Finding the strain along the line at right angles to a shortest lattice vector under uniaxial stress that gives Sb2S2O (single layer) a target film height

For Sb2S2O (single layer), find the strain along the line at right angles to a shortest lattice vector under uniaxial stress that gives a film height of 3.22 Å, to within 0.01 Å. You compute each setting with PBEsol in Quantum ESPRESSO. Only the settings 0, +1.2, +2.4 and +4.8 % are available for runs.

The search begins at +1.2 %, which gives 3.25 Å. Too high, and with only one point you cannot tell the direction. The next run, at 0 %, gives 3.28 Å. A straight line through the two latest points meets the target at roughly +2.4 %. At +2.4 %, the nearest setting, the result is 3.22 Å. With this result the search is complete.